At which pressure does the minimum direct gap of Ta2O5 (C2/c) reach 3.410 eV, within 0.007 eV? This was determined by PBEsol calculations in VASP. The setting may take the values 0, 3, 6 and 9 GPa and no others.

The value obtained at 0 GPa, the starting point, is 3.294 eV. With the first run at the outermost setting and its value too low, only settings on the opposite side are left to consider. The next run, at 6 GPa, gives 3.409 eV. The tolerance is satisfied with this run, which concludes the search after two runs.